We have 14 crystals of space group I-4m2 that contain nitrogen. We want one with an estimated Vickers hardness of 13.6 GPa, give or take 0.5 GPa. Each candidate is calculated separately with PBEsol in VASP 6.6.1. From earlier calculations, we already know the bulk modulus of each candidate. Here they are.

| candidate | bulk modulus (GPa) |
|---|---|
| Al3As2N | 95 |
| Al2InAs2N | 85 |
| Ga2InN3 | 167 |
| AlIn2N3 | 155 |
| Al3PN2 | 146 |
| Al2InN3 | 178 |
| AlGa2PN2 | 143 |
| AlB2PN2 | 217 |
| AlIn2AsN2 | 110 |
| Al2GaAs2N | 94 |
| Ga3P2N | 105 |
| Al2GaP2N | 108 |
| Al2GaN3 | 198 |
| Al3P2N | 109 |

Here is a rule of thumb for crystals of space group I-4m2 that contain nitrogen. When the bulk modulus is higher, the estimated Vickers hardness is mostly higher, too. Earlier results support this, and we use it to choose.

We calculate Al3As2N first and get 7.0 GPa. The result is too low, so the next bulk modulus should be higher. AlGa2PN2 has 143 GPa. It gives 11.7 GPa. The last two results define a straight line. That line reaches the target near a bulk modulus of 162 GPa. So we take Ga2InN3, at 167 GPa, and get 12.5 GPa. Draw a straight line through the last two results. It puts the target at a bulk modulus of about 200 GPa. Of the crystals left, Al2GaN3 comes nearest, at 198 GPa. It gives 17.3 GPa. Use the last two results for a linear estimate. It gives a bulk modulus near 174 GPa. The best match left is Al2InN3, at 178 GPa, which gives 13.3 GPa. That result falls inside the tolerance. The search ends here with this crystal, after five runs.